To see where the maximum zone-centre phonon frequency without LO shift of RuAs2 (Pnnm) comes to 265 cm⁻¹ within 1 cm⁻¹, I varied the biaxial strain in the (001) plane and calculated each case with PBE in the unnamed plane-wave code. I can't choose the setting freely. The runs can be done at 0, +1, +2 and +3 % and at no other values.

The first calculation was at 0 %. It came out at 292 cm⁻¹. The value from my first run was too high, and that run had used the last setting available in that direction. That left one side only, so I tried +2 % and got 275 cm⁻¹. From a linear estimate based on the last two results, the target should lie near +3.2 %. I ran the closest available setting, +3 %, and got 266 cm⁻¹. This meets the target of 265 cm⁻¹ within the tolerance, and I ended the search after three runs.